Calculations with PBE in the unnamed code serve to determine the uniaxial strain along x at which AlN (wurtzite) reaches an energy above the undeformed crystal of 6.5 meV/atom, within 0.5 meV/atom. Calculations can be carried out only at the following settings: +0.6, +1.2, +1.8, +2.4 and +3 %.

A first run at +1.2 % yields 1.7 meV/atom.

So far the result is too low, and the energy rises as the crystal is deformed further. This points to +2.4 % as the next setting, which yields 6.8 meV/atom.

The search is complete, since this value is within the tolerance.